Using PBEsol in VASP, we calculate the density of 10 crystals that contain lithium one by one until a value of 3.509 g/cm³, within 0.200 g/cm³, turns up. The mean atomic masses of all candidates are available beforehand and listed here:

\begin{tabular}{lrr}
\hline
candidate & structure & mean atomic mass (u) \\
\hline
KLiMn2O4 & Pmm2 & 27.5 \\
LiAlPtSn & F-43m & 86.9 \\
NaLi3ScNbN4 & Pm & 23.8 \\
Li4MoO4 & I4/m & 20.9 \\
Li2CdGe2Sn & R3m & 65.0 \\
LiAg3Pd2H4 & Amm2 & 54.7 \\
Ca4Li7Al & P2/m & 19.7 \\
LiMgAlF6 & P312 & 19.1 \\
Li3Cu5O4 & C2 & 33.5 \\
Li2Cr3SeO8 & R-3m & 26.9 \\
\hline
\end{tabular}

Earlier results for crystals that contain lithium show that those with a higher mean atomic mass mostly have a higher density. We use this to guide the choice.

The first candidate is LiMgAlF6, with a density of 3.228 g/cm³. Because the result is too low, Li4MoO4 is calculated next. Its mean atomic mass of 20.9 u is higher, and it yields 3.382 g/cm³. This crystal meets the target, and the search ends after two runs.